**Tuning the density of AlRu2Mo (Heusler) by pressure**

At what pressure does AlRu2Mo (Heusler) have a density of 9.852 g/cm³, within 0.020 g/cm³? r2SCAN+rVV10 runs in VASP are used to find out. Runs are possible only at 0, 3, 6 and 9 GPa.

A first calculation at 0 GPa returns 9.641 g/cm³. The value so far is too low. Since pressure raises the density, the next setting is 6 GPa. It gives 9.848 g/cm³. Here the search ends, since the result is within the tolerance.